Data on Ge3Se4O2 (P1): biaxial strain in the (010) plane and the resulting mean nearest-neighbour distance

Runs with PBEsol in the unnamed code are used to find the biaxial strain in the (010) plane at which Ge3Se4O2 (P1) has a mean nearest-neighbour distance of 2.0532 Å, to within 0.0006 Å. Calculations are available only at the following settings: -2.4, -1.2, 0, +1.2 and +2.4 %.

Starting at +1.2 %, the result is 2.0559 Å.

It is known that stretching a crystal usually moves its atoms apart. With the current value too high, the next run therefore uses 0 % and returns 2.0532 Å.

As this falls within the tolerance, the search is complete.